Adjusting the biaxial strain in its plane to bring PtSnSe2S2 (single layer) to a target mean nearest-neighbour distance

PtSnSe2S2 (single layer): which biaxial strain in its plane gives a mean nearest-neighbour distance of 2.5052 Å, to within 0.0010 Å? Calculations with PBE in VASP 6.6.1 should answer this. We are restricted to 0, +0.8, +1.6 and +2.4 %. Any other setting cannot be run.

Run 1, at 0 %, gives 2.4914 Å.

+0.8 % next, because the value is too low and stretching a crystal usually moves its atoms apart. Result: 2.4981 Å.

From a linear estimate the target lies at about +1.65 %. The run at +1.6 %, as near as is available, gives 2.5051 Å.

This is close enough to 2.5052 Å, so the search ends here, after three runs.